Here is the search for a formation energy of -0.485 eV/atom, within 0.080 eV/atom, among 12 crystals of space group P2/m. The formation energy was calculated for one candidate at a time, with LDA in VASP. The mean atomic mass of each candidate, which was already available, is shown in the table that follows.

| candidate | mean atomic mass (u) |
|---|---|
| Mg4ZnCdO6 | 31 |
| HfTi2CrN4 | 48 |
| Fe3CoPt8 | 149 |
| TaNb5 | 108 |
| Ni2Cu3Au3 | 112 |
| Fe3CoPd8 | 90 |
| Fe3CoNi8 | 58 |
| AgMo3 | 99 |
| NbVC | 52 |
| Fe3Au5 | 144 |
| NbCrC | 52 |
| CoIr2RuSi8 | 64 |

Past results for crystals of space group P2/m show the mean atomic mass and formation energy rising together for the most part, with a higher mean atomic mass generally meaning a higher formation energy. That shaped the order of the search.

First up was AgMo3, at 0.374 eV/atom.

Being above the target, this pointed towards a lower mean atomic mass, so I took Fe3CoNi8 next, with a mean atomic mass of 58 u, and got -0.052 eV/atom.

With the result too high, I turned to Mg4ZnCdO6, which has a lower mean atomic mass (31 u), and obtained -2.528 eV/atom.

That is too low, so the next candidate had a higher mean atomic mass: NbVC, at 52 u. It gave -0.503 eV/atom.

This crystal fits the target, so no further candidates needed checking.